Searching over the shear strain ε_xz to reach a target energy above the undeformed crystal for MoSi2 (I4/mmm)

In this example we wanted to know at which shear strain ε_xz the energy above the undeformed crystal of MoSi2 (I4/mmm) reached 2.4 meV/atom, within 0.3 meV/atom. We answered this with LDA calculations in the unnamed plane-wave code. We could only run calculations at +0.29, +0.57, +0.86, +1.14 and +1.43 %, so we limited the search to these settings.

The first run, at +1.14 %, gave 4.4 meV/atom. We were too high at this stage. Since the energy rises as the crystal is deformed further, we moved to +0.57 %, on the side that should correct this. That run gave 1.1 meV/atom. The target lay between the results at +0.57 % and +1.14 %, so we tried +0.86 %, which lies between them. It gave 2.5 meV/atom. This met the target of 2.4 meV/atom within the tolerance, so we stopped.